Screening of crystals of space group Cmm2 for a target shear modulus

Among 13 crystals of space group Cmm2, the aim was to find one with a shear modulus of 35.8 GPa, within 4.0 GPa. Each candidate was calculated separately with PET-MAD-S 1.6 in UPET 0.3.1. Before the search, the mean nearest-neighbour distance of each candidate was collected from earlier calculations:

| candidate | mean nearest-neighbour distance (Å) |
|---|---|
| TaCu3As2I2 | 2.46 |
| MgZn2CdSe2S2 | 2.42 |
| Ta2Si2Ge3C | 2.24 |
| WGe2SnO8 | 1.94 |
| NaYCu5Ir5 | 2.54 |
| HfGe2SnO8 | 1.92 |
| Sc3In5N8 | 2.13 |
| YScAg2S4 | 2.60 |
| Ir2RuWO8 | 1.95 |
| Si21GeSn2 | 2.37 |
| SiGe2SnO8 | 1.85 |
| Cs4Au4I7Br5 | 2.88 |
| Mg5Cd3S8 | 2.47 |

Earlier results showed a trend for crystals of space group Cmm2: those with a larger mean nearest-neighbour distance mostly had a lower shear modulus. This guided which candidate was tried.

For the first candidate, SiGe2SnO8, the shear modulus was 142.3 GPa. Since the result was above the target, I moved to a larger mean nearest-neighbour distance and took NaYCu5Ir5 (2.54 Å). This gave 58.5 GPa. Because the result was too high, the search turned to a larger mean nearest-neighbour distance. YScAg2S4, with a mean nearest-neighbour distance of 2.60 Å, gave 35.6 GPa. This identified the crystal that had been sought, so no more candidates were checked.